## Searching crystals that contain tungsten for a target formation energy

The question here is which of 10 crystals that contain tungsten has a formation energy of −1.8678 eV/atom, within 0.0700 eV/atom, with the formation energy calculated for one candidate at a time at the r2SCAN level in GPAW.

Listed below is the known mean atomic mass of each candidate crystal.

| candidate | mean atomic mass (u) |
|---|---|
| HfVWC2 (R3m) | 87.5 |
| HfTi2WO8 (C2/m) | 48.8 |
| W2Si3Ge (Aem2) | 87.4 |
| TiNbWSi6 (P2) | 54.8 |
| CrWSbO (P4/nmm) | 93.4 |
| WGeO5 (I4mm) | 48.1 |
| ZrAlWC (P-3m1) | 78.5 |
| HfW3Si5 (Cm) | 96.7 |
| ZrWC2 (P-6m2) | 74.8 |
| Pd2W3Si4 (C2/m) | 97.4 |

Among crystals that contain tungsten, earlier results indicate that a higher mean atomic mass mostly goes together with a higher formation energy, which served as a guide in selecting the next candidate.

The search starts with CrWSbO, for which the calculation gives −0.6818 eV/atom. Too high a result leads next to ZrWC2, whose mean atomic mass of 74.8 u is lower, and the calculation gives −0.5010 eV/atom. The result for ZrWC2 has moved away from the target, contrary to the rule of thumb, so the mean atomic mass is evidently not all that matters. As the result exceeds the target, the search turns to a crystal with a lower mean atomic mass, namely WGeO5 (48.1 u), and obtains −1.8433 eV/atom. As this result meets the target within the tolerance, this crystal is the one being looked for, and the search was complete after three runs.